The biaxial strain in the (0001) plane at which Ti3Pt3SiGe2 (P3m1) attains a given in-plane stress

At what biaxial strain in the (0001) plane does the in-plane stress of Ti3Pt3SiGe2 (P3m1) come to -2.88 GPa, within 0.30 GPa? This is settled by calculations with PBE in ABINIT 10.8.3. No settings other than -1, -0.5, +0.5 and +1 % were accessible to the calculations.

Starting at +1 %, the result is 2.83 GPa. The value so far is too high. Since more stretching needs more tensile stress, the next setting is -0.5 %, which gives -1.47 GPa. A linear estimate from the last two runs puts the target near -0.99 %. The closest setting available is -1 %, which gives -2.98 GPa. This is close enough to the target, and three runs suffice.